**Finding the strain along [100] under uniaxial stress that gives Ag2AuSn3 (Fmm2) the wanted density**

For Ag2AuSn3 (Fmm2) I looked for the strain along [100] under uniaxial stress that gives a density of 10.094 g/cm³, accepting a deviation of up to 0.007 g/cm³. The calculations were done with PBEsol in VASP 6.6.1. Runs are available only at -3, -2, -1 and 0 %.

The first run, at 0 %, gives 10.042 g/cm³. The value so far is too low. Since stretching a crystal usually lowers its density, I moved to -1 %, which gave 10.076 g/cm³. That step went the right way but not far enough, so I moved on to -2 %. It gives 10.109 g/cm³. Conclusion: no available setting gives 10.094 g/cm³ within tolerance. The results for -2 % and -1 %, which sit next to each other, fall on either side of it. -2 % comes closest with 10.109 g/cm³. Interpolating linearly between the two, I expect the target at about -1.5 %.